**Finding the pressure that gives LiNiSO (R3m) the wanted lattice parameter c**

At which pressure does the lattice parameter c of LiNiSO (R3m) reach 16.19 Å, within 0.06 Å? To answer this I ran calculations with PBE in SIESTA. The calculations can only be carried out at 0, 4, 8 and 16 GPa, so the answer is limited to these settings.

The calculation at 0 GPa, the first of the series, gave 16.77 Å. It is known that pressure usually shortens the lattice parameters. As the value was too high, the next run used 8 GPa, and the result was 16.00 Å. The target therefore lies between the results at 0 GPa and 8 GPa, so the next run was at 4 GPa, between the two. It gave 16.31 Å. The target of 16.19 Å falls between the results for the neighbouring settings 4 GPa and 8 GPa. Since neither result is within the tolerance, no setting qualifies. The best available is 4 GPa, with 16.31 Å, and a linear estimate between the two results gives about 5.5 GPa.